## Adjusting thickness of a film with (111) faces to reach a target electron affinity for CaF2 (fluorite)

To identify the thickness of a film with (111) faces giving an electron affinity of 1.507 eV (tolerance 0.005 eV) for CaF2 (fluorite), we performed PBE calculations in Quantum ESPRESSO 7.5 at several settings. Runs are available at 6.4, 9.6, 12.7 and 15.9 Å and at no other settings.

Starting at 15.9 Å, we obtain 1.400 eV. Since the first run was made at an extreme setting and the value obtained was too low, the remaining settings all lie on one side. Of these, 9.6 Å is the next, and it gives 1.449 eV. The previous step fell short of the target while moving the right way. The next setting, 6.4 Å, gives 1.505 eV. As this falls within the tolerance, the search stops, having taken three runs in total.